This search concerns PbS (P6_3mc): which biaxial strain in the (0001) plane brings its minimum direct gap to 0.32 eV, within 0.02 eV? Each run is a calculation with rev-vdW-DF2 in VASP. The available settings are limited to -2, -1, 0, +1 and +2 %, and no runs can be made at other values.

The initial run at 0 % gives a value of 0.22 eV.
The value is too low, but a single run does not indicate the direction. A second run at +2 % gives 0.19 eV.
The change moved away from the target. A run on the other side, at -1 %, gives 0.27 eV.
From a straight line through the last two points, about -2.9 % is expected to meet the target. The nearest setting is -2 %, and it gives 0.35 eV.
Since -2 % and -1 % are neighbours among the available settings and bracket the target of 0.32 eV without either meeting the tolerance, no suitable setting exists. The better of the pair is -2 %, which gives 0.35 eV. A linear fit between the two results puts the crossing at about -1.6 %.